Screening of films that contain sulfur by ionisation energy

Among 8 films that contain sulfur, a crystal with an ionisation energy of 5.090 eV, to within 0.060 eV, was sought. Candidates were calculated one after another with PBEsol, using GPAW. The following table records the mean nearest-neighbour distance of the candidates, taken from calculations made earlier.

```json
[
  {"candidate": "Bi4Te3S3(010)", "crystal structure": "Cm", "film": "4.2 Å", "mean nearest-neighbour distance (Å)": 2.66},
  {"candidate": "KLiZnS2(100)", "crystal structure": "I-4m2", "film": "5.9 Å", "mean nearest-neighbour distance (Å)": 2.44},
  {"candidate": "Zn2BeSeS2(010)", "crystal structure": "Imm2", "film": "16.7 Å", "mean nearest-neighbour distance (Å)": 2.19},
  {"candidate": "BaSeS(010)", "crystal structure": "Cc", "film": "9.6 Å", "mean nearest-neighbour distance (Å)": 2.53},
  {"candidate": "ZnCd3Se3S(010)", "crystal structure": "Cm", "film": "4.2 Å", "mean nearest-neighbour distance (Å)": 2.41},
  {"candidate": "PdSeS(100)", "crystal structure": "Pca2_1", "film": "8.5 Å", "mean nearest-neighbour distance (Å)": 2.28},
  {"candidate": "GeSnTeS(11-20)", "crystal structure": "R3m", "film": "8.3 Å", "mean nearest-neighbour distance (Å)": 2.58},
  {"candidate": "BeS(10-10)", "crystal structure": "wurtzite", "film": "11.8 Å", "mean nearest-neighbour distance (Å)": 2.05}
]
```

In earlier results for films that contain sulfur, crystals whose mean nearest-neighbour distance was larger mostly had a lower ionisation energy. Candidates were chosen with this in mind. For BaSeS(010), the first candidate, the calculated ionisation energy was 4.364 eV. The value lay below the target, so the search moved to a smaller mean nearest-neighbour distance. For ZnCd3Se3S(010), with 2.41 Å, the calculation gave 5.977 eV. A linear estimate based on the last two results gave a mean nearest-neighbour distance of about 2.48 Å. The candidate KLiZnS2(100), with 2.44 Å, was closest and resulted in 4.521 eV. The search ended without a match. The results so far, together with the rule that guided the search, placed the mean nearest-neighbour distance of the wanted crystal between 2.41 Å and 2.44 Å, but none of the untried candidates had a mean nearest-neighbour distance in that range. The closest result was that of KLiZnS2(100), at 4.521 eV.